# The c-axis lattice thermal conductivity at 300 K of crystals of three elements and the closest match to a target

The task is to find, among 12 crystals of three elements, one with a c-axis lattice thermal conductivity at 300 K of 9 W/(m K) within 2 W/(m K). Candidates are calculated one by one with PET-MAD-S 1.6 in UPET. The table gives the transverse speed of sound of the candidates, known from earlier calculations.

| candidate | structure | transverse speed of sound (km/s) |
|---|---|---|
| ScAlN2 | P-4m2 | 4.5 |
| CuScO2 | P6_3/mmc | 3.4 |
| NaMgAs | P4/nmm | 2.9 |
| GaIn6As7 | R3m | 2.2 |
| GaIn5Sb6 | P3m1 | 1.9 |
| KLaTe2 | R-3m | 1.9 |
| ScAl5N6 | P3m1 | 5.2 |
| MgZn4O5 | I-4m2 | 2.8 |
| SiGe5N8 | R-3m | 5.4 |
| MgSiO3 | R-3c | 4.4 |
| Ge2SnN4 | R3m | 4.3 |
| ScGaN2 | P3m1 | 3.7 |

For crystals of three elements, earlier results link a higher transverse speed of sound to a higher c-axis lattice thermal conductivity at 300 K in most cases. The choice of the next candidate follows this trend. For the first candidate, ScGaN2, the c-axis lattice thermal conductivity at 300 K comes out as 41 W/(m K). The result is too high. A crystal with a lower transverse speed of sound follows, GaIn5Sb6 at 1.9 km/s, and gives 9 W/(m K). This crystal meets the target of 9 W/(m K) within the tolerance and is the one that was looked for.